### Finding the biaxial strain in the (001) plane at which AlGaO3 (C2/m) reaches a target density

We want the biaxial strain in the (001) plane at which AlGaO3 (C2/m) has a density of 5.01 g/cm³, give or take 0.01 g/cm³. To find it we run PET-MAD-S 1.6 calculations with UPET. We're limited here, because the only settings available for a run are -3, -2, -1 and 0 %.

Beginning at 0 %, the result is 4.80 g/cm³. The value so far is too low, and since stretching a crystal usually lowers its density, the next setting to try is -2 %, which gives 4.94 g/cm³.

Following a straight line through the last two results lands us near -3.0 %. Running at the closest setting, -3 %, we get 5.01 g/cm³. This lands close enough to 5.01 g/cm³, so we are done after three runs.